The target is a maximum atomic spin moment of 1.670 μB for Mn5FeSn2 (Amm2), with a tolerance of 0.006 μB. The setting varied is pressure. Each run is an AM05 calculation in SIESTA 5.4.2. The geometries used here come from an earlier relaxation with PBEsol. Runs are available only at 0, 5, 10 and 15 GPa.

The first calculation is done at 0 GPa. It gives 1.719 μB.

The search began at the end of the range. That first value was too high. So the remaining settings all lie on one side. Next comes 10 GPa, which gives 1.637 μB.

A linear estimate from the last two runs puts the target near 6.0 GPa. The run is made at 5 GPa, the closest available setting. The result is 1.674 μB.

That is within the allowed distance from 1.670 μB. The search is complete.